The question is which of 10 films that contain niobium has a work function of 4.35 eV, within 0.02 eV. It is answered by calculating the work function of the candidates one by one, with PBE in VASP 6.6.1.

From earlier calculations, the mean nearest-neighbour distance is already available for every candidate. These values are shown below.

\begin{tabular}{lrrr}
\hline
candidate & crystal structure & film & mean nearest-neighbour distance (Å) \\
\hline
ZrNbN2(11-20) & P-6m2 & 7.7 Å & 2.13 \\
NbW2Mo2(100) & C2/m & 19.6 Å & 2.69 \\
NbMoCN(11-20) & P3m1 & 7.3 Å & 2.08 \\
NbMoN2(11-20) & P-6m2 & 8.9 Å & 2.10 \\
TaNbSi2(010) & Amm2 & 8.2 Å & 2.60 \\
NbZn3(111) & – & 9 Å, Zn at the surface & 2.63 \\
Ta2NbSi6(001) & C222 & 19.8 Å & 2.59 \\
Nb5Re2Mo3(100) & – & 8 Å, Re at the surface & 2.66 \\
NbPt2(010) & Immm & 9.9 Å & 2.77 \\
Ta2NbC3(001) & I4/mmm & 6.7 Å & 2.17 \\
\hline
\end{tabular}

The choice of candidates can be guided by earlier results for films that contain niobium. In those, the work function was mostly larger when the mean nearest-neighbour distance was larger.

The search is started with ZrNbN2(11-20). Its work function comes out as 3.81 eV.

This result is too low, so a crystal with a larger mean nearest-neighbour distance is chosen next: NbZn3(111), whose mean nearest-neighbour distance is 2.63 Å. It gives 4.18 eV.

The result lies below the target. For this reason NbPt2(010) is taken next, as its mean nearest-neighbour distance is larger (2.77 Å). A value of 4.65 eV is obtained.

A linear estimate from the last two results gives a mean nearest-neighbour distance of about 2.68 Å for the target. Among those left, NbW2Mo2(100) is nearest with 2.69 Å. It gives 4.34 eV.

The crystal that was sought has thus been found.